The pressure is sought at which Hf3Ti3C4 (P3m1) has a change in volume per atom of -7.016 %, within 0.300 %, using calculations with PET-OMAD-S in UPET. Calculations are available only at 4, 8, 12 and 16 GPa.

At 8 GPa, the first run yields -4.892 %. Since the value is too high and one run leaves the direction open, the next run is at 12 GPa, giving -6.916 %. This falls within the tolerance, which concludes the search.